Finding the strain along [100] under uniaxial stress that gives ReW2MoS8 (Imm2) the wanted mean nearest-neighbour distance

At what strain along [100] under uniaxial stress does ReW2MoS8 (Imm2) reach a mean nearest-neighbour distance of 2.3902 Å, within 0.0004 Å? To find out, I run calculations with PBE+D3(BJ) in VASP 6.6.1. The calculations can be set up at -3.6, -2.4, -1.2 and 0 %, and at no other settings.

The first run, at 0 %, gives 2.3960 Å.

The value so far is too high. Since stretching a crystal usually moves its atoms apart, the next run moves to -2.4 %, which gives 2.3900 Å.

The target of 2.3902 Å is now met within the tolerance, so the search ends after two runs.

Interpolated between the runs, 2.3902 Å exactly corresponds to roughly -2.32 %.